I go through 13 crystals of two elements one by one, calculating the density with r2SCAN in VASP, until one is within 0.4 g/cm³ of 4.0 g/cm³.

For all candidates the mean atomic mass is known beforehand, as listed here:

```
candidate            mean atomic mass (u)
HfS2 (fluorite)                      80.9
In6Te (R-3m)                        116.6
LiIn3 (Cu3Au type)                   87.8
SnO2 (Fddd)                          50.2
RhRu3 (Pmm2)                        101.5
AuPd (Imm2)                         151.7
NaPt2 (cubic Laves)                 137.7
Ag5Sn (R32)                         109.7
RhBi (NiAs type)                    155.9
Li2S (antifluorite)                  15.3
V3Sb7 (Im-3m)                       100.5
MgSe (rock salt)                     51.6
MgBi2 (Cmcm)                        147.4
```

I go by a trend from earlier results for crystals of two elements: the ones with a higher mean atomic mass mostly also have a higher density.

First candidate: In6Te. Its density comes out as 5.4 g/cm³. Too high. I switch to a lower mean atomic mass, choosing V3Sb7 at 100.5 u: 7.7 g/cm³. The result for V3Sb7 moved away from the target, against the rule of thumb, so mean atomic mass is not all that counts. I carry on. Since the value is too high, I pick MgSe, whose mean atomic mass is lower at 51.6 u. Result: 4.2 g/cm³. This crystal meets the target of 4.0 g/cm³, and the search is over.